Finding the biaxial strain in the (001) plane at which GeSnO4 (Cmmm) reaches a wanted volume per atom

Question: for which biaxial strain in the (001) plane is the volume per atom of GeSnO4 (Cmmm) equal to 10.720 Å³, within 0.010 Å³? I settle it with calculations at the PBEsol level in VASP 6.6.1. The settings available to me are -0.5, 0, +0.5 and +1 %, and nothing in between.

My first calculation is at 0 %, and the result is 10.794 Å³. With the value too high, I use the fact that stretching a crystal usually gives it more volume and pick -0.5 % next. This gives 10.725 Å³. That is close enough to the target of 10.720 Å³, and I stop.